Screening crystals of space group R-3m for a target volume per atom

This search looks for a crystal with a volume per atom of 10.9 Å³, within 1.0 Å³, among 10 crystals of space group R-3m. The volume per atom is calculated with PBE in VASP, one candidate at a time. The table below gives the known mean atomic mass of each candidate.

| candidate | mean atomic mass (u) |
|---|---|
| NaI | 74.9 |
| Ga2PdTe3 | 104.8 |
| Na3F2 | 21.4 |
| Sr3Al2O | 55.5 |
| ZnS | 48.7 |
| AlIn3Sb2 | 102.5 |
| RbH2 | 29.2 |
| Tl2Ru | 169.9 |
| Cr2GeN2 | 40.9 |
| PC2 | 18.3 |

Earlier results cover crystals of space group R-3m. They show that a higher mean atomic mass mostly comes with a larger volume per atom. The workflow uses this to pick candidates.

1. The search begins with ZnS, which gives a volume per atom of 16.6 Å³.
2. The result lies above the target. The search moves to a lower mean atomic mass. The next candidate is Na3F2, with 21.4 u. It yields 17.1 Å³.
3. The result for Na3F2 moved away from the target, against the rule of thumb. So the mean atomic mass is not all that counts. The search continues. Since the value is too high, the next crystal needs a lower mean atomic mass. PC2 has a mean atomic mass of 18.3 u. Its calculated value is 10.3 Å³.

The sought crystal has been found. No further candidates are checked.